For Al2Ni3 (P4/mmm), the question is which biaxial strain in the (001) plane gives a volume per atom of 11.575 Å³ within 0.010 Å³. It is answered with PBEsol calculations, run in the unnamed plane-wave code. For this question the available settings are 0, +0.75, +1.5 and +2.25 %. No other values can be computed.

At 0 %, the first run yields 11.440 Å³. Here the value is too low, and stretching a crystal usually gives it more volume. This points to +1.5 % as the next setting, which yields 11.572 Å³. This meets the target of 11.575 Å³ within the tolerance, and no further runs are needed.